Which pressure yields a mean nearest-neighbour distance of 2.7113 Å (within 0.0070 Å) for MgCdTe2 (P3m1)? We answer with PBEsol calculations in Quantum ESPRESSO. Runs are possible at 0, 2, 4 and 8 GPa, and at no other setting.

A first run at 8 GPa returns 2.6549 Å. We know that pressure usually brings the atoms closer together. With the current value too low, this points to 2 GPa, which yields 2.7517 Å. Through the last two results, a straight line hits the target near 4.5 GPa. At 4 GPa, the nearest setting we can use, we get 2.7148 Å. That is close enough to the target 2.7113 Å, and the search ends. It takes three runs in total.